# Target elastic constant C33 within crystals of three elements: candidate search

Sought is the crystal among 11 crystals of three elements with an elastic constant C33 of 51.61 GPa, within 10.00 GPa. The elastic constant C33 is calculated one candidate at a time with PET-OMat-S+D3(BJ) in UPET.

From previous calculations, the mean nearest-neighbour distance is available for each candidate. These values are given below.

| candidate | structure | mean nearest-neighbour distance (Å) |
|---|---|---|
| HfSeS | P3m1 | 2.5822 |
| AlBN2 | P3m1 | 1.6405 |
| ZrGe5N8 | R-3m | 1.9489 |
| TiSi5N8 | I-4 | 1.7512 |
| GaInSe2 | P-6m2 | 2.5600 |
| MoTeS | R3m | 2.5158 |
| MgSnN2 | P3m1 | 2.0533 |
| Ca2SbI | P3m1 | 3.0742 |
| Al2TeSe | P3m1 | 2.5523 |
| Sc5InN6 | P4/mmm | 2.2262 |
| YInN2 | I4_1/amd | 2.3140 |

For crystals of three elements, earlier calculations indicate that the elastic constant C33 is mostly lower where the mean nearest-neighbour distance is larger. Candidates are selected with this in mind. An elastic constant C33 of 95.83 GPa is obtained for MoTeS, the first candidate. Too high. A larger mean nearest-neighbour distance is chosen next, that of HfSeS (2.5822 Å), which yields 50.27 GPa. The crystal sought is thus identified after two runs.